## Matching a prescribed transverse speed of sound within crystals of space group I4mm

Which of 13 crystals of space group I4mm has a transverse speed of sound of 2.9 km/s, to within 0.1 km/s? The transverse speed of sound is obtained candidate by candidate from MACE-MPA-0 calculations in MACE. For each candidate, the mean atomic mass is available in advance:

| candidate | mean atomic mass (u) |
|---|---|
| TiAlCu | 46 |
| PdPt3Si4 | 100 |
| ZrHfZn | 112 |
| Nb2VCN2 | 46 |
| Zr2NbCN2 | 53 |
| CoCuRu | 75 |
| HfTaNbC3 | 81 |
| ZrHfVN3 | 60 |
| CoNiMoSi6 | 42 |
| InCu2Au2Bi | 141 |
| LaInRh2Sb | 116 |
| FeCoPt | 103 |
| Li6PbO5 | 27 |

In earlier work on crystals of space group I4mm, crystals with a higher mean atomic mass were mostly found to have a lower transverse speed of sound. The search uses this tendency to select candidates.

The initial calculation, for Li6PbO5, yields 3.1 km/s.

This is too high, so a crystal with a higher mean atomic mass is taken next: TiAlCu, whose mean atomic mass is 46 u. It gives 3.5 km/s.

For TiAlCu, the value departs from the target rather than approaching it. The mean atomic mass thus accounts for only part of the variation, and further candidates are needed. Since the result is too high, ZrHfVN3 is chosen next for its higher mean atomic mass (60 u). Its calculation yields 3.5 km/s.

The value lies above the target. The search therefore moves to CoCuRu, with a higher mean atomic mass of 75 u, and obtains 2.9 km/s.

The result matches the target of 2.9 km/s within the tolerance, so this is the crystal that was looked for.